We look for a crystal with a volume per atom of 9.146 Å³, within 0.800 Å³, among 12 crystals that contain magnesium, calculating one candidate after another with PBEsol in VASP.

What we do know beforehand is the mean atomic mass of every candidate, as follows.

```
candidate      structure  mean atomic mass (u)
LaMgScO4            Aem2                 38.88
MgZnPd2          Heusler                 75.63
MgAg2GeS4          I-42m                 55.11
MgZn5S6             P31m                 45.30
MgZnTe2           Pmn2_1                 86.22
Mg2Zn3HgTe6         P3m1                100.91
MgBe2P2            P-3m1                 20.86
Mg5HgTe6              Cm                 90.64
Mg3P2O8             R-3m                 20.22
Mg3Sb         Cu3Au type                 48.67
MgZnCu6           P4/mmm                 58.87
MgTe         zinc blende                 75.95
```

Earlier results for crystals that contain magnesium show that those with a higher mean atomic mass mostly have a larger volume per atom as well, which helps to guide the choice.

Beginning with Mg2Zn3HgTe6, we obtain a volume per atom of 30.802 Å³. Too high, so we turn to a lower mean atomic mass, choosing LaMgScO4 (38.88 u), which gives 12.480 Å³. A straight line through the last two results puts the target at a mean atomic mass of about 27.59 u. The nearest of the remaining candidates is MgBe2P2, at 20.86 u, and it gives 14.077 Å³. Here the rule of thumb fails: the value for MgBe2P2 moves away from the target, so the mean atomic mass cannot be all that matters. The search carries on. To bring the value down, the next choice has a lower mean atomic mass: Mg3P2O8, at 20.22 u, giving 9.675 Å³. That settles it: this is the crystal that meets the target of 9.146 Å³.